This entry searches 15 crystals of space group I-4 for a band gap of 4.026 eV, allowing a deviation of 0.200 eV. Each candidate is calculated separately with r2SCAN in VASP 6.6.1. Before these calculations, the structures were relaxed with a different method, PBEsol. As a guide, the table below gives the mean atomic mass, which is known for every candidate:

| candidate | mean atomic mass (u) |
|---|---|
| ZrHf2TiSe8 | 93.99 |
| Cu2HgSnSe4 | 95.28 |
| LiIn2AgSe4 | 82.54 |
| MgGa2GeN4 | 36.55 |
| YNbGe2O8 | 37.92 |
| Cu2SnPbTe4 | 120.43 |
| Cu2HgSnS4 | 71.83 |
| GaInTe5 | 117.51 |
| LiH2N | 5.74 |
| Cu2HgSnTe4 | 119.60 |
| Ga4SbAsP2 | 67.19 |
| BPSe4 | 59.61 |
| HfSi5N8 | 30.78 |
| MgSi2GeP4 | 34.63 |
| Zn2GeSnP4 | 55.75 |

Among crystals of space group I-4, a higher mean atomic mass has generally gone together with a smaller band gap in earlier results, and the search makes use of this. The search begins with YNbGe2O8. Its band gap is calculated to be 3.308 eV. As the result falls short of the target, the next candidate should have a lower mean atomic mass. HfSi5N8, with 30.78 u, gives 3.953 eV. This crystal is the one sought, and the search concludes after two runs.